The question is at which pressure the mean nearest-neighbour distance of Si5Ge4Sn (R3m) comes to 2.435 Å, within 0.002 Å. It is settled by LAK calculations run in VASP 6.6.1. Calculations are available at 0, 1, 2 and 4 GPa and at no other settings.

The first run, at 2 GPa, gives 2.425 Å.
Current result too low, and pressure usually brings the atoms closer together, so the search moves to 1 GPa. Result: 2.435 Å.
This is within the tolerance, so the search ends.